Matching a target formation energy across crystals of space group Amm2 that contain sulfur

Among 13 crystals of space group Amm2 that contain sulfur, we look for a formation energy of −0.77 eV/atom, within 0.04 eV/atom. One candidate at a time, PBE calculations in GPAW 26.7.0 give the formation energy. Below, each candidate comes with its known mean atomic mass.

```
candidate,mean atomic mass (u)
Ga4Tl4Te6SeS,123.32
Zn4SeS3,54.58
Mg2Zn2SeS3,44.32
MnCd3S4,65.05
Mg3ZnSeS3,39.18
Zr2Pb2Se5S,102.38
KNa2S3,30.21
MgZn3SeS3,49.45
Cu4SeS,60.87
Ga4Au4TeSe6S,106.27
ZrHfS3O,63.65
Al2In6Te7S,104.26
Na2LiS3,24.85
```

We choose candidates using a trend from earlier results for crystals of space group Amm2 that contain sulfur: where the mean atomic mass is higher, the formation energy is mostly higher.

1. We begin with Al2In6Te7S and obtain a formation energy of −0.34 eV/atom.
2. This is too high, so we move to a crystal with a lower mean atomic mass: MnCd3S4, with 65.05 u. It gives −0.62 eV/atom.
3. Fitting a straight line to the last two results gives about 44.04 u for the mean atomic mass. The closest candidate left is Mg2Zn2SeS3 (44.32 u), which yields −1.07 eV/atom.
4. From the last two points, a straight line gave about 58.14 u for the mean atomic mass at the target. Cu4SeS, with 60.87 u, was nearest among those left and gave −0.08 eV/atom.
5. A straight line through the last two results puts the target at a mean atomic mass of about 49.34 u. Of the crystals left, MgZn3SeS3 comes nearest, with 49.45 u. It gives −0.94 eV/atom.
6. A straight line through the last two results puts the target at a mean atomic mass of about 51.71 u. Of the crystals left, Zn4SeS3 comes nearest, with 54.58 u. It gives −0.79 eV/atom.

This crystal meets the target of −0.77 eV/atom, so the search ends after six runs.